Among 10 films that contain gallium, I search for an ionisation energy of 5.0 eV within 0.1 eV, using WC in SIESTA for one candidate after another. The crystal structures had been relaxed with PBEsol before these calculations.

The table gives the band gap of each candidate, taken from earlier calculations.

| candidate | crystal structure | film | band gap (eV) |
|---|---|---|---|
| Ga5As4P(11-20) | R3m | 6.0 Å | 0.22 |
| Ga3InC3(11-20) | P-6m2 | 3.4 Å | 0.52 |
| GaN(110) | zinc blende | 8.1 Å | 1.60 |
| GaIn4Sb5(100) | Imm2 | 4.6 Å | 1.14 |
| GaInN2(11-20) | P3m1 | 5.0 Å | 0.66 |
| AlGa2P2N(11-20) | P3m1 | 7.3 Å | 1.40 |
| Al5GaN6(10-10) | P31m | 14.1 Å | 3.04 |
| Ga2InN3(100) | Cmc2_1 | 5.0 Å | 1.21 |
| Ga4Se5S(010) | – | 12 Å, S at the surface | 1.31 |
| Ga5SbAs4(11-20) | R3m | 4.1 Å | 1.50 |

My choice was guided by earlier results for films that contain gallium. In these, a larger band gap mostly comes with a higher ionisation energy.

Starting with Al5GaN6(10-10), I obtain an ionisation energy of 5.9 eV. To bring the value down, I pick GaN(110), with a smaller band gap (1.60 eV), and get 5.7 eV. The result is too high. I move to a smaller band gap and try Ga3InC3(11-20) (0.52 eV), which gives 4.5 eV. Drawing a straight line through the last two results, I expect the target at a band gap of about 0.97 eV. GaIn4Sb5(100), with 1.14 eV, is nearest and gives 4.7 eV. The result is too low. I move to a larger band gap and try Ga5SbAs4(11-20) (1.50 eV), which gives 5.1 eV. This crystal meets the target of 5.0 eV, which ends the search.